At which uniaxial strain along z does ZnSe (zinc blende) have a pressure of -1.0 GPa, to within 0.1 GPa? Calculations with LDA in the unnamed code are used to answer this. For now, the runs are limited to the settings -2.5, -2, -1.5, -1, +0.5, +1, +1.5, +2 and +3 %.

At -2 %, the first result is 1.5 GPa. The value so far is too high. Because stretching a crystal lowers the pressure in it, the next run uses -1.5 %, which gives 1.1 GPa.

The linear estimate through the last two points is about +1.13 %. At +1 %, the nearest setting available, the result is -0.7 GPa. From the last two runs, a straight line puts the target at about +1.42 %. Closest to that is +1.5 %, with a result of -1.0 GPa. With this result inside the tolerance, no further runs are needed.

All of the runs mentioned above appear in the following table, in the order they were carried out.

| strain (%) | pressure (GPa) |
|---|---|
| -2 | 1.5 |
| -1.5 | 1.1 |
| 1 | -0.7 |
| 1.5 | -1.0 |